**LaAlO3 (cubic perovskite): finding the right strain along [111] under uniaxial stress for a target density**

Take LaAlO3 (cubic perovskite). Which strain along [111] under uniaxial stress gives it a density of 6.367 g/cm³, to within 0.007 g/cm³? We'll find out by running PBE in Quantum ESPRESSO. The choices are -1.6, -0.8, 0, +0.8 and +1.6 %. Those are the only settings we can run.

First run: -1.6 %. Result: 6.450 g/cm³.

So far the value is too high. We know that stretching a crystal usually lowers its density. So the next setting is 0 %. It gives 6.388 g/cm³.

Draw a straight line through the last two runs. It hits the target at about +0.54 %. The nearest setting we can use is +0.8 %. There we get 6.355 g/cm³.

No setting hits the target. 6.367 g/cm³ falls between the results of 0 % and +0.8 %, which are neighbours. Both miss the tolerance. +0.8 % comes closest, at 6.355 g/cm³. Drawing a line between them, we would hit the target near +0.51 %.